Goal: find among 13 crystals that contain titanium one with a formation energy of -0.331 eV/atom within 0.040 eV/atom. Candidates are calculated one after another using PET-MAD-S 1.6 in UPET. Known volumes per atom from earlier calculations, listed by candidate:

```json
[
  {"candidate": "Hf4TiN5 (I4/mmm)", "volume per atom (Å³)": 11.293},
  {"candidate": "Ti2Ta4WC7 (Cm)", "volume per atom (Å³)": 10.726},
  {"candidate": "ZrTiSiGe (Pmm2)", "volume per atom (Å³)": 17.119},
  {"candidate": "TiNbIr4 (F-43m)", "volume per atom (Å³)": 15.966},
  {"candidate": "HfTi2TaSi4 (Pmmm)", "volume per atom (Å³)": 15.504},
  {"candidate": "Ti2WMoC4 (C2/m)", "volume per atom (Å³)": 10.213},
  {"candidate": "TiAlRu (Amm2)", "volume per atom (Å³)": 15.269},
  {"candidate": "TiNbV2Si4 (Pmmm)", "volume per atom (Å³)": 13.855},
  {"candidate": "TiTaC2 (R-3m)", "volume per atom (Å³)": 10.643},
  {"candidate": "TiTa2Nb3N6 (Cm)", "volume per atom (Å³)": 10.585},
  {"candidate": "Zr2TiIn (P4/mmm)", "volume per atom (Å³)": 21.359},
  {"candidate": "TiNbCN (I-4m2)", "volume per atom (Å³)": 10.548},
  {"candidate": "TiTaSi4 (Amm2)", "volume per atom (Å³)": 14.295}
]
```

The search relies on earlier results for crystals that contain titanium. In these, the formation energy is mostly higher where the volume per atom is larger.

The first candidate is Ti2Ta4WC7. Its formation energy comes out as -0.733 eV/atom. The result is below the target. TiNbV2Si4 has a larger volume per atom (13.855 Å³) and is tried next. It gives -0.337 eV/atom. This crystal fits. The search is complete after two runs.